Using UPET with PET-OMAD-S, we search for the biaxial strain in its plane at which the maximum zone-centre phonon frequency without LO shift of TaS2 (single layer) comes to 387.2 cm⁻¹ within 0.3 cm⁻¹. Runs are only possible at the following settings: -2.4, -1.2, 0, +1.2 and +2.4 %.

We start at -2.4 %, which gives 387.8 cm⁻¹.

Next came 0 %, which gave 384.0 cm⁻¹. It was chosen because the first run, made at the outermost setting, had produced a value that was too high, leaving only the settings on one side.

The target lies between the results at -2.4 % and 0 %, so we try -1.2 %, which lies between them. It gives 387.1 cm⁻¹.

Since this lies within the tolerance, no further runs are needed.

The table below lists all of these runs in the order in which they were made.

| strain (%) | max. phonon at Γ, no LO shift (cm⁻¹) |
|---|---|
| -2.4 | 387.8 |
| 0 | 384.0 |
| -1.2 | 387.1 |